A crystal with a target estimated Vickers hardness from a set of crystals of space group P-4m2

Which of 11 crystals of space group P-4m2 has an estimated Vickers hardness of 3.98 GPa within 0.20 GPa is determined by PET-OMAD-S calculations in UPET 0.3.1, one candidate at a time. The table lists the volume per atom of the candidates, taken from earlier calculations.

```
candidate   volume per atom (Å³)
AlIn3P4                   24.044
Al3InAs2N2                16.491
GaBAs2                    17.804
SiGe2Sn                   24.635
In4AsP3                   26.089
B2AsN                      9.505
Ga3InAs4                  24.050
Al2AsP                    21.625
GaIn3As4                  26.833
Al3InSb4                  30.395
Si2GeSn                   23.959
```

Among crystals of space group P-4m2, a larger volume per atom has mostly gone with a lower estimated Vickers hardness in earlier results. The search uses this as a guide.

The search begins with GaBAs2, at 8.64 GPa.

Too high, so we move to a larger volume per atom: Si2GeSn, with 23.959 Å³, gives 5.46 GPa.

A straight line through the last two points meets the target at a volume per atom of about 26.824 Å³, so GaIn3As4 (26.833 Å³) is next. It gives 3.87 GPa.

This lies within tolerance, so this crystal is the one sought.